Screening crystals that contain germanium for a chosen mean nearest-neighbour distance

I go through 9 crystals that contain germanium one by one, calculating the mean nearest-neighbour distance with PBE in VASP 6.6.1, until one is within 0.03 Å of 1.90 Å. For all candidates the mean atomic mass is known beforehand, as listed here:

| candidate | structure | mean atomic mass (u) |
|---|---|---|
| CoNiGe4 | P4/mmm | 68.0 |
| GeSn2Te2Se | P-3m1 | 107.4 |
| Zn2Ga2CdGeO8 | Cm | 41.7 |
| Sc2Ru2SiGe | Pmn2_1 | 65.5 |
| Ge3Sn3N8 | R-3m | 49.0 |
| Y2SiGeO7 | Pm | 35.5 |
| Ta2SiGe | Pmmm | 115.7 |
| ZrSi2GeO8 | Pm | 29.0 |
| Ge2Sn3C | I-4m2 | 85.6 |

My choice follows earlier results for crystals that contain germanium, in which a higher mean atomic mass mostly came with a larger mean nearest-neighbour distance.

I start with Ge3Sn3N8: 2.00 Å. Above target, so I go to Zn2Ga2CdGeO8, with a lower mean atomic mass of 41.7 u, and get 1.97 Å. That is above the target. I move to a lower mean atomic mass and take Y2SiGeO7 (35.5 u), which gives 1.78 Å. No match found. I made three runs in total. The data so far and the search rule suggest the crystal should have a mean atomic mass from 35.5 u to 41.7 u, but every candidate left untried falls outside that range. The closest was Zn2Ga2CdGeO8 (1.97 Å).